**Target ionisation energy of ZnPbCl6 (single layer) and the corresponding share of Pb replaced by Si**

The aim is to establish, by r2SCAN calculations in VASP 6.6.1, the share of Pb replaced by Si at which the ionisation energy of ZnPbCl6 (single layer) equals 8.029 eV to within 0.020 eV. Runs are limited to 0, 33.3, 66.7 and 100 %, and no intermediate settings are available.

A first calculation at 100 % yields 7.892 eV. Because the first setting was at the edge of the range and its value was too low, the remaining settings all lie in one direction. 66.7 % follows and returns 7.962 eV. A straight line through the last two runs suggests 35 %. The nearest setting that can be used is 33.3 %, giving 8.070 eV. The bracketing settings 33.3 % and 66.7 % are neighbours, and neither brings the result within tolerance of the target, which is 8.029 eV. Of the two, 33.3 % is closer, at 8.070 eV. A linear fit between them meets the target at approximately 46 %.